Using VASP 6.6.1 with TASK, candidates among 11 crystals that contain lanthanum are calculated one by one until one has a band gap of 3.371 eV, within 0.100 eV. Relaxation of the structures was done separately, with r2SCAN, before the runs listed here. For each candidate the table gives the mean atomic mass, which is known beforehand.

| candidate | structure | mean atomic mass (u) |
|---|---|---|
| LaTa3O9 | Pnma | 63.52 |
| LaAlO3 | R-3c | 42.78 |
| LaY2Sc3O9 | Cm | 39.71 |
| La2ScAlO6 | R-3 | 44.58 |
| LaSc3Bi2O9 | Cm | 55.72 |
| LaGaO3 | R-3c | 51.33 |
| LaN | P6_3/mmc | 76.46 |
| La2AlInO6 | R-3 | 51.56 |
| LaYSc3BiO9 | Cm | 47.71 |
| La2AlGaO6 | R-3 | 47.05 |
| LaSO | Cmce | 62.32 |

Among crystals that contain lanthanum, a higher mean atomic mass mostly goes with a smaller band gap, according to earlier results. The choice follows this.

Beginning with La2ScAlO6 gives 5.558 eV.

Since the value is too high, a crystal with a higher mean atomic mass is chosen next. This is LaSO, with 62.32 u, and it gives 2.291 eV.

By a straight-line estimate the target lies at a mean atomic mass of about 56.46 u. Next is LaSc3Bi2O9 (55.72 u), the closest left: 3.431 eV.

It meets the target of 3.371 eV. This is the crystal sought.